### Determination of the biaxial strain in its plane that yields a prescribed band gap in GaInSe2 (single layer)

A sequence of runs with PBEsol in GPAW 26.7.0 is carried out to identify the biaxial strain in its plane at which the band gap of GaInSe2 (single layer) equals 1.533 eV within 0.020 eV. The settings considered here are restricted to 0, +0.75, +1.5 and +2.25 %.

An initial run is made at 0 % and results in 1.676 eV.

The first calculation used the setting at one end of the range and gave a value above the target. The search was accordingly restricted to the remaining side, where +0.75 % yielded 1.528 eV.

With this value, the target of 1.533 eV is met within the tolerance, so the search was ended after two runs.

By interpolation between the runs, the target of exactly 1.533 eV is placed at about +0.725 %.